**The volume per atom at which Pd (Pm-3m) attains a given pressure**

Calculations with PBE in VASP 6.6.1 serve to find the volume per atom at which the pressure of Pd (Pm-3m) equals −7.2 GPa within 1.0 GPa. Runs could be performed at 16.463, 17.839, 17.894 and 19.326 Å³ and at no other settings.

At 16.463 Å³, the first run yields 11.9 GPa. Since a smaller volume means a higher pressure and the present value is too high, 17.894 Å³ is the natural next setting. It yields −0.5 GPa. A straight line through the last two runs reaches the target at about 18.667 Å³. The nearest available setting, 19.326 Å³, gives −7.8 GPa. The search thus ends after three runs, the target of −7.2 GPa being met within the tolerance.